Target: a volume per atom of 14.081 Å³ for Ba2TaFeO6 (P4/mmm), tolerance 0.010 Å³. Variable: strain along [100] under uniaxial stress. Calculations: MACE-MPA-0 in MACE. The set of permitted settings is -2.4, -1.2, 0, +1.2 and +2.4 %. Runs outside this set are not possible.

The first run, at −2.4 %, gives 13.816 Å³. Stretching a crystal usually gives it more volume. With the value too low, this points to −1.2 % as the next setting. Result: 13.879 Å³. Drawing a straight line through the last two points puts the target near +2.6 %. The run at +2.4 %, the closest available setting, gives 14.078 Å³. This is within tolerance of the target, and the search ends.